We calculate the minimum direct gap of 8 crystals that contain tellurium one by one with PBEsol+D3 in SIESTA 5.4.2 until one reaches 0.189 eV within 0.030 eV.

Earlier calculations provide the formation energy of each candidate, listed below.

```
candidate              formation energy (eV/atom)
Ga2TeSe (R3m)                              -0.424
Mg3Cd4Te6Se (Cm)                           -0.498
GaAgTeSe (I2_12_12_1)                      -0.265
Cd4TeSe3 (P-43m)                           -0.454
Bi2Sb2Te3Se3 (Pm)                          -0.247
Cd2TeSe (Pmn2_1)                           -0.382
In2HgTe4 (I-4)                             -0.274
InBiTeSe2 (R3m)                            -0.381
```

The choice follows a trend from earlier results for crystals that contain tellurium: where the formation energy is higher, the minimum direct gap is mostly smaller. We start with InBiTeSe2, which gives 1.059 eV. To bring the value down, we take Bi2Sb2Te3Se3, a crystal with a higher formation energy of -0.247 eV/atom. The result is 0.180 eV. This is the crystal in question, and the search ends after two runs.